At which isotropic strain does the volume per atom of Sb (diamond) come to 46.0 Å³, to within 0.1 Å³? Calculations with PBEsol in the unnamed plane-wave code are used to answer this. Calculations are available only at the following settings: -1.4, 0, +4.04 and +4.27 %.

Starting at 0 %, the value obtained is 40.5 Å³. So far the result is too low. It is known that a stretched lattice has more volume per atom. The search therefore moves to +4.04 %, which yields 45.7 Å³. Linear estimation from the two latest results suggests a setting of about +4.27 %. The nearest one available, +4.27 %, returns 46.0 Å³. The result is within the tolerance, so no further run is needed. In total, three runs were made.